A step-by-step search among crystals of the Cu3Au type for a target quasiparticle mass enhancement

Here is our question. Which of 12 crystals of the Cu3Au type has a quasiparticle mass enhancement of 1.188, within 0.030? We calculate the quasiparticle mass enhancement for one candidate at a time, using PBEsol+DMFT in w2dynamics 1.1.5 on the bands of Quantum ESPRESSO 7.5. The structures used here were not relaxed with the same method. They were relaxed beforehand with r2SCAN. The DMFT results are for the paramagnetic state at 600 K. We already know the maximum lasting d-shell moment for every candidate from earlier calculations. Here they are.

| candidate | max. lasting moment of a d shell (μB) |
|---|---|
| Ti3Al | 0.225 |
| AlPd3 | 0.041 |
| Pd3Sn | 0.019 |
| GaNi3 | 0.166 |
| Ti3Sn | 0.374 |
| Pd3Pt | 0.091 |
| Au3Rh | 0.236 |
| NiPt3 | 0.484 |
| Ni3Pt | 0.327 |
| TiNi3 | 0.074 |
| AuRh3 | 0.273 |
| VIr3 | 0.141 |

Earlier results for crystals of the Cu3Au type show a trend. Those with a larger maximum lasting d-shell moment mostly have a larger quasiparticle mass enhancement. We use this to guide our choice.

1. The first candidate is Ni3Pt. Its quasiparticle mass enhancement comes out as 2.016.
2. The target is lower than this. We move to a crystal with a smaller maximum lasting d-shell moment. That is Pd3Sn, at 0.019 μB. The result is 1.027.
3. A linear estimate from the last two results places the target near a maximum lasting d-shell moment of 0.069 μB. The closest remaining candidate is TiNi3, at 0.074 μB, giving 1.189.

Here we have found the crystal we were looking for. No more candidates need checking.